Here the aim is to find, among 8 crystals of space group P-6m2, one with a band gap of 4.38 eV, within 0.07 eV. The calculations use PBE+D3(BJ) in VASP and cover one candidate at a time.

The following table gives the mean atomic mass of every candidate. This property is known in advance.

| candidate | mean atomic mass (u) |
|---|---|
| Ti3Al | 43 |
| BP | 21 |
| Y2Ge3 | 79 |
| BN | 12 |
| CrO2 | 28 |
| CsTa2S4 | 89 |
| ScSF | 32 |
| RbCdCO3F | 40 |

Earlier work on crystals of space group P-6m2 gives a rule. A higher mean atomic mass mostly means a smaller band gap. The search follows this rule. First, CsTa2S4 is calculated. The result is 0.00 eV. This falls short of the target. The next crystal, BN, has a lower mean atomic mass of 12 u. Its result is 4.35 eV. This crystal is the one sought. The search took two runs.